### Which biaxial strain in the (001) plane brings Al8CoCu3 (C2) to the wanted volume per atom?

Our target is a volume per atom of 14.31 Å³ for Al8CoCu3 (C2), within 0.01 Å³. We vary the biaxial strain in the (001) plane and calculate each setting with PBEsol in SIESTA 5.4.2. We restrict the search to 0, +0.5, +1 and +1.5 %, since the setup allows runs at these settings only.

We start at 0 % and get 14.26 Å³. The current value is too low, and stretching a crystal usually gives it more volume. The next run therefore uses +1 % and returns 14.36 Å³.

A straight line through the last two runs reaches the target at about +0.50 %. The nearest available setting is +0.5 %, and it gives 14.31 Å³. This is within the tolerance, so the search ends.